The task is to find the share of Fe replaced by Ni at which FeO (rock salt) has a volume per atom of 9.630 Å³, to within 0.060 Å³. I use PET-OMat-S in UPET for the runs. In this workflow I am limited to the settings 0, 25, 50, 75 and 100 %.

My first run is at 50 % and gives 10.040 Å³.

Too high so far. I need a second point to see the direction, and the run at 25 % gives 10.346 Å³.

The straight line through the last two results crosses the target at about 83 %. At the nearest setting, 75 %, I get 9.739 Å³.

The change helped but not enough. Going on to 100 %, I get 9.431 Å³.

The search ends without a match. The target of 9.630 Å³ lies between the results for 75 % and 100 %, two neighbouring settings, but neither result is within the tolerance. The closest is 75 %, with 9.739 Å³. A straight line between the two results reaches the target at about 84 %.